Matching a target formation energy within crystals that contain silver

Goal: among 13 crystals that contain silver, find one whose formation energy is 0.2917 eV/atom, allowing 0.0600 eV/atom either way. We run PBEsol in the unnamed code for one candidate at a time.

For each candidate, the volume per atom is already known from earlier calculations:

\begin{tabular}{lr}
\hline
candidate & volume per atom (Å³) \\
\hline
Al3Ag (P6\_3/mmc) & 17.8 \\
VAgSe2 (R-3m) & 18.9 \\
Ag5S4NCl2 (Amm2) & 19.0 \\
Cu2AgRu (P4/mmm) & 13.2 \\
CuAgRhRu (F-43m) & 13.9 \\
CuAgIrRu (P4mm) & 13.9 \\
AgGaS2 (I-42d) & 21.0 \\
Co3Ag3Sb2 (P4mm) & 15.6 \\
CuAgGe2 (P-3m1) & 17.0 \\
Cu2AgPt (I-4m2) & 13.7 \\
Zn2AlAgS2O2 (Fmm2) & 15.6 \\
NiAg (R-3m) & 13.6 \\
Y2ScAg3O6 (C2/m) & 15.2 \\
\hline
\end{tabular}

To choose among the candidates, we lean on earlier results for crystals that contain silver. In those, a larger volume per atom mostly came with a lower formation energy. The first candidate, Al3Ag, gives 0.1567 eV/atom. Since that falls short, we go for a smaller volume per atom. Co3Ag3Sb2, with a volume per atom of 15.6 Å³, gives 0.1612 eV/atom. That is too low. The next candidate, Y2ScAg3O6, has a smaller volume per atom (15.2 Å³) and gives -2.3018 eV/atom. Y2ScAg3O6 does not follow the rule of thumb: its result moved away from the target. So the volume per atom is not everything, and we continue. Since that falls short, we go for a smaller volume per atom. Cu2AgRu, with a volume per atom of 13.2 Å³, gives 0.3256 eV/atom. So this crystal matches within the tolerance, and the search stops here.